In this section I try to find which of 12 crystals of space group I-42d has an elastic constant C13 of 52 GPa to within 3 GPa, calculating the elastic constant C13 of one candidate after another with PBEsol in VASP 6.6.1.

The table below gives the volume per atom for each candidate, taken from earlier calculations.

| candidate | volume per atom (Å³) |
|---|---|
| SiS2 | 21.654 |
| MgGeAs2 | 24.644 |
| CdSiAs2 | 23.783 |
| InAlSb2 | 31.794 |
| LiGaTe2 | 29.354 |
| NaAlSe2 | 25.783 |
| NaBO2 | 8.518 |
| ZnSnAs2 | 25.093 |
| AgPN2 | 10.870 |
| CdSnP2 | 25.106 |
| LiGaSe2 | 23.044 |
| LiGaS2 | 19.696 |

The choice of candidates was guided by earlier results for crystals of space group I-42d, which show that those with a larger volume per atom mostly have a lower elastic constant C13.

The first calculation was done for MgGeAs2, and the result is 48 GPa.

Since the result is too low, I chose a crystal with a smaller volume per atom next, namely CdSiAs2 (23.783 Å³), and it gives 54 GPa.

This meets the target: CdSiAs2 gives 54 GPa, after two runs in total.